### Search of crystals that contain tin for a set value of volume per atom

Calculations with PBEsol in VASP 6.6.1 are used to find, among 11 crystals that contain tin, one whose volume per atom is 16.06 Å³ within 0.80 Å³. Candidates are taken one at a time.

For every candidate, the mean atomic mass is known in advance:

\begin{tabular}{lrr}
\hline
candidate & structure & mean atomic mass (u) \\
\hline
Zr3SnO8 & Amm2 & 43.36 \\
ZnIn2SnSb4 & I-42m & 112.60 \\
ZrSnSe4 & I-4 & 87.64 \\
TiSnC2 & R-3m & 47.65 \\
Sn2CO & R-3m & 66.36 \\
ZnCu2SnSe2S2 & Fmm2 & 66.66 \\
HfGeSn4N8 & Pm & 59.86 \\
TiVCo4Sn2 & P4/mmm & 71.50 \\
TaFeSnPbO6 & F-43m & 65.87 \\
Ag3RhSn4 & P2/m & 112.67 \\
Ba3CdSn4O12 & Pmm2 & 59.56 \\
\hline
\end{tabular}

Earlier results for crystals that contain tin show that those with a higher mean atomic mass mostly have a larger volume per atom. This trend, which holds for crystals that contain tin, guides the choice of candidates.

The first calculation, for Ba3CdSn4O12, yields 13.77 Å³. That falls short, so the next candidate is ZnCu2SnSe2S2, with a higher mean atomic mass of 66.66 u. The calculation gives 21.01 Å³. The last two results, taken on a straight line, point to a mean atomic mass of about 61.81 u. Of those still untried, HfGeSn4N8 (59.86 u) lies closest, and it gives 15.76 Å³. This crystal matches the target within the tolerance and is the one sought.